**Finding the strain along [010] under uniaxial stress that gives Co7Cu3 (Amm2) a set volume per atom**

We want the strain along [010] under uniaxial stress at which the volume per atom of Co7Cu3 (Amm2) reaches 10.726 Å³, within 0.009 Å³. PBEsol calculations in the unnamed code answer this. Our data set gives results at -2, -1, 0, +1 and +2 % only.

We start at 0 %. The result is 10.646 Å³. Physics points the way here: stretching a crystal usually gives it more volume. With the value too low, we pick +1 %. The result is 10.690 Å³.

Fit a straight line to the last two points. It predicts the target at about +1.8 %. At +2 %, the nearest setting, we obtain 10.732 Å³. This meets the target of 10.726 Å³. The search ends.

For reference, the table collects all runs in order.

```
strain (%)  volume per atom (Å³)
0                         10.646
1                         10.690
2                         10.732
```